Finding the pressure that gives Ti2ZnSn (Pmmm) a target lattice parameter c

The aim is to find the pressure at which Ti2ZnSn (Pmmm) has a lattice parameter c of 5.687 Å, to within 0.004 Å. Calculations use PBEsol in the unnamed plane-wave code. The choice of setting is limited to 0, 1.5, 3, 4.5 and 6 GPa.

First run: 3 GPa, giving 5.642 Å. The last result is too low, and pressure usually shortens the lattice parameters. The next setting is 0 GPa. It yields 5.688 Å. The result meets the target of 5.687 Å within the tolerance. The search ends after two runs.